Matching a wanted effective electron mass across crystals of space group P3m1 that contain sulfur

The search covers 9 crystals of space group P3m1 that contain sulfur and looks for an effective electron mass of 0.354 mₑ, allowing 0.010 mₑ. Candidates are calculated singly with PBEsol+D3(BJ), using GPAW. Structural relaxation was carried out earlier with PBE+D3(BJ), and the relaxed structures served as input for these calculations.

The following table gives the minimum direct gap of the candidates, taken from calculations made earlier.

| candidate | minimum direct gap (eV) |
|---|---|
| Ga3InS4 | 1.14 |
| Ga4TeSe2S | 0.51 |
| Sn3SeS5 | 1.12 |
| GaIn3Se2S2 | 0.48 |
| Sn2SeS3 | 1.01 |
| Al4TeSe2S | 1.24 |
| Ga6In2Se5S3 | 0.67 |
| Sn4Se3S5 | 0.87 |
| Sn4SeS7 | 1.04 |

In earlier results for crystals of space group P3m1 that contain sulfur, crystals whose minimum direct gap is larger mostly have an effective electron mass that is larger, which serves as a guide for the selection.

Starting the search, Ga4TeSe2S is calculated first and gives 0.110 mₑ. With the last result too low, Sn4SeS7 is chosen next for its larger minimum direct gap of 1.04 eV. Its calculation gives 0.328 mₑ. The linear estimate from the last two results is a minimum direct gap of about 1.10 eV. Among those left, Sn3SeS5 lies closest (1.12 eV) and gives 0.354 mₑ. This crystal is therefore the one the search was looking for, and the search ends after three runs.